Among 11 crystals of space group R-3m that contain niobium, the aim was to find one with an elastic constant C11 of 129.8 GPa, within 9.0 GPa. Each candidate was calculated separately with PET-OMAD-S in UPET.

From earlier calculations, the formation energy of every candidate was already known. These values are listed below.

| candidate | formation energy (eV/atom) |
|---|---|
| Hf3Nb2CN4 | -1.55 |
| Nb2SiC | -0.52 |
| Nb5Al2C3 | -0.59 |
| Hf3NbN4 | -1.75 |
| NbW4 | -0.03 |
| Nb4CN3 | -1.08 |
| TaNbAs2 | -0.15 |
| Zr2Ti4NbN7 | -1.83 |
| TaNbSi2 | -0.21 |
| TaNb | 0.30 |
| Ta2Nb3P5 | -0.63 |

The choice was guided by earlier results for crystals of space group R-3m that contain niobium, in which a higher formation energy was mostly found together with a lower elastic constant C11. The first calculation was for Nb4CN3, and the result was 441.7 GPa. The value was too high. The next candidate therefore had a higher formation energy: TaNb, with 0.30 eV/atom, which gave 126.8 GPa. This crystal was therefore the one sought, found after two runs.